**Searching crystals of space group R3m for a target volume per atom**

The task is to find, among 11 crystals of space group R3m, one with a volume per atom of 21.738 Å³, to within 0.600 Å³. Each candidate is calculated separately with PET-MAD-S 1.6 in UPET. For all candidates the mean atomic mass is known beforehand. The table below gives it.

| candidate | mean atomic mass (u) |
|---|---|
| Y2ScGaN4 | 43.6 |
| SrLi4TeC | 36.4 |
| GeSnTeSe | 99.5 |
| Sn2Pb3SeS4 | 106.6 |
| YZrHCl | 54.1 |
| Al2GaB2P5 | 30.0 |
| MgZn3HgSe5 | 81.6 |
| In2AsN | 79.6 |
| ZnSnBi2 | 150.5 |
| TiMoCN | 42.5 |
| HfMoSiN | 79.1 |

Within crystals of space group R3m, the volume per atom has mostly been larger where the mean atomic mass is higher, according to earlier results. This rule, limited to crystals of space group R3m, steers the choice of candidates.

1. For YZrHCl, the first candidate, the calculated volume per atom is 19.462 Å³.
2. The value is too low. A higher mean atomic mass should help, so HfMoSiN (79.1 u) is next. Its result is 13.723 Å³.
3. With HfMoSiN the value moved away from the target. The mean atomic mass is a useful guide but not a complete one, so we continue. Since the result lies below the target, we turn to a crystal with a higher mean atomic mass. This is Sn2Pb3SeS4, at 106.6 u, and it gives 26.520 Å³.
4. A straight line through the last two results puts the target at a mean atomic mass of about 96.3 u. Of the candidates left, GeSnTeSe comes nearest (99.5 u), and it gives 28.474 Å³.
5. The result for GeSnTeSe moved away from the target, against the rule of thumb, so the mean atomic mass is not all that counts. The search continues. Since the result lies above the target, we turn to a crystal with a lower mean atomic mass. This is In2AsN, at 79.6 u, and it gives 21.446 Å³.

The search ends with this crystal, after five runs.